## Searching among films with (010) faces that contain sulfur for a prescribed ionisation energy

Which of 11 films with (010) faces that contain sulfur attains an ionisation energy of 5.94 eV, within a tolerance of 0.05 eV? Candidates are calculated in turn, at the HSE06@PBE level in GPAW. All structures had been relaxed beforehand at the PBE level. The band gap of every candidate is already known from previous calculations. The values are as follows.

```
candidate         crystal structure                    film  band gap (eV)
Zn6Se5S(010)                     Cm                  18.1 Å          2.524
ZnCd2SeS2(010)                 Imm2                   4.1 Å          2.737
BeCd2Se2S(010)                 Imm2                  12.3 Å          2.187
ZnCd2Se2S(010)                   Cm                   6.3 Å          2.527
Cd3TeSeS(010)                  Imm2                   8.8 Å          1.845
Ge5Te4S(010)                     Cm                   4.2 Å          1.235
HfPbS3(010)                    Pnma                   3.8 Å          3.420
Zr2SO3(010)                       –  10 Å, S at the surface          3.604
Zn4Te2SeS(010)                   Cm                  10.4 Å          2.589
Mg3Zn3Se5S(010)                  Cm                   6.2 Å          3.266
ZnBe3TeSe2S(010)                 Cm                   3.8 Å          2.630
```

In earlier results for films with (010) faces that contain sulfur, the band gaps and ionisation energies have mostly risen together, a larger band gap usually meaning a higher ionisation energy. The selection follows this pattern.

We begin with HfPbS3(010), which gives 7.05 eV. To lower the result, a candidate with a smaller band gap is needed, and Zn6Se5S(010) (2.524 eV) is calculated next, giving 6.42 eV. A straight line through the last two results puts the target at a band gap of about 1.841 eV. Of the remaining candidates, Cd3TeSeS(010) comes nearest (1.845 eV), and it gives 5.91 eV. The result agrees with the target of 5.94 eV to within the tolerance, so this crystal is the one required.